# Search among crystals that contain fluorine for a target band gap

Target: band gap of 5.84 eV (tolerance 0.30 eV). Candidates: 13 crystals that contain fluorine. Method: PBE, Quantum ESPRESSO, one candidate per run. Earlier calculations give the following formation energy for each candidate.

```json
[
  {"candidate": "Mg3PbF8", "structure": "Cmmm", "formation energy (eV/atom)": -3.043},
  {"candidate": "K2MgF4", "structure": "I4/mmm", "formation energy (eV/atom)": -3.162},
  {"candidate": "LiNiF4", "structure": "Cmmm", "formation energy (eV/atom)": -2.065},
  {"candidate": "CsLi3F4", "structure": "Pm-3m", "formation energy (eV/atom)": -2.301},
  {"candidate": "LiAgF3", "structure": "R3c", "formation energy (eV/atom)": -1.813},
  {"candidate": "AlGaF6", "structure": "R-3", "formation energy (eV/atom)": -3.047},
  {"candidate": "SrMgF4", "structure": "Cmc2_1", "formation energy (eV/atom)": -3.752},
  {"candidate": "CaCdF4", "structure": "Pmmn", "formation energy (eV/atom)": -3.099},
  {"candidate": "Sr2Ru2N3F3", "structure": "Fmm2", "formation energy (eV/atom)": -1.303},
  {"candidate": "KLi2AgF4", "structure": "I-4", "formation energy (eV/atom)": -2.357},
  {"candidate": "CsWN2F", "structure": "P4/mmm", "formation energy (eV/atom)": -0.557},
  {"candidate": "Sr2ClF3", "structure": "R3m", "formation energy (eV/atom)": -3.550},
  {"candidate": "Li2NbOF5", "structure": "P3_1", "formation energy (eV/atom)": -3.043}
]
```

For crystals that contain fluorine, earlier results indicate that the band gap is mostly smaller where the formation energy is higher. Candidates are selected accordingly.

1. The search starts with Mg3PbF8, which gives 3.75 eV.
2. The value is too low. SrMgF4, whose formation energy is lower at -3.752 eV/atom, is calculated next and gives 6.71 eV.
3. Linear estimate from the last two results: formation energy ≈ -3.544 eV/atom. Nearest remaining candidate: Sr2ClF3 (-3.550 eV/atom), result 5.85 eV.

This crystal is the one that was looked for.